### Which of the crystals of two elements has the desired effective electron mass?

Out of 10 crystals of two elements, we look for a crystal whose effective electron mass comes to 0.9 mₑ, allowing 0.1 mₑ. Its effective electron mass is computed candidate by candidate with PBE+rVV10L in VASP 6.6.1.

The table below lists, for each candidate, the minimum direct gap obtained in earlier calculations.

```
candidate  structure  minimum direct gap (eV)
SnS2       CdI2 type                      1.8
HfO2        fluorite                      3.8
CaTe       rock salt                      2.6
PbTe       rock salt                      0.7
BN          P6_3/mmc                      3.7
TiO2        fluorite                      1.8
SrTe       rock salt                      2.4
BaTe       rock salt                      1.9
InP         wurtzite                      0.5
ZrO2        fluorite                      3.7
```

Since earlier results for crystals of two elements show that a larger minimum direct gap mostly goes with a larger effective electron mass, the minimum direct gap of each candidate serves as a guide in choosing which one to try.

We start with TiO2, for which the calculation gives 0.7 mₑ. Since the value lies below the target, we turn to a crystal with a larger minimum direct gap, namely CaTe with 2.6 eV, and obtain 0.3 mₑ. The calculation for CaTe goes against the rule of thumb, since the result moved away from the target. Other factors besides the minimum direct gap matter, but we continue the search. Because the last value is too low, the next candidate should have a larger minimum direct gap. HfO2, at 3.8 eV, is chosen and yields 0.8 mₑ. With that, the search is over, since this crystal matches the target within the tolerance after three runs.